### Selecting crystals that contain gallium by effective hole mass

Among 8 crystals that contain gallium, the one sought has an effective hole mass of 0.24 mₑ, allowing 0.01 mₑ. Its effective hole mass is obtained candidate by candidate with r2SCAN in GPAW.

Each candidate's band gap, taken from earlier calculations, is shown in the following table.

```
candidate,band gap (eV)
Al5GaAs6 (Cm),1.807
AlGa2In3As6 (Cm),0.483
Ga2CdSiAs4 (I-42m),0.797
AlGaAg2Te4 (I-4),1.170
Ga4InAs5 (I-4),0.744
Ga3InCd2S8 (C2),1.516
LiGaTe2 (I-42d),2.107
AlGa3Cd2Se8 (C2),2.058
```

Within crystals that contain gallium, earlier results link a larger band gap to a larger effective hole mass in most cases, which guides the choice of candidates.

1. For AlGa2In3As6, the first candidate, the calculation gives 0.10 mₑ.
2. The value is below the target. A candidate with a larger band gap, Ga2CdSiAs4 at 0.797 eV, gives 0.13 mₑ.
3. The last two points, taken on a straight line, suggest a band gap of about 1.948 eV. The best remaining match is AlGa3Cd2Se8, with 2.058 eV, and its result is 0.40 mₑ.
4. Linear estimate: a band gap near 1.311 eV. The closest remaining candidate is AlGaAg2Te4, at 1.170 eV, with a result of 0.24 mₑ.

With this result, the crystal sought has been found, and the search stops after four runs.